For Sn (P6_3/mmc), the biaxial strain in the (11-20) plane is sought at which a mean nearest-neighbour distance of 2.8603 Å is obtained, with a tolerance of 0.0010 Å. All runs were carried out with PET-MAD-S 1.6 in UPET 0.3.1. The settings accessible to the calculations are restricted to -0.8, 0, +0.8 and +1.6 %.

A first run at 0 % gives 2.8466 Å. Because stretching a crystal usually moves its atoms apart, and the current value is too low, the search was moved to +0.8 %. There, 2.8541 Å was obtained. The last two runs define a straight line that meets the target near +1.46 %. The closest setting that can be used is +1.6 %, which gives 2.8605 Å. The result therefore agrees with the target of 2.8603 Å within the tolerance, so no further runs were made. In total, three runs were required.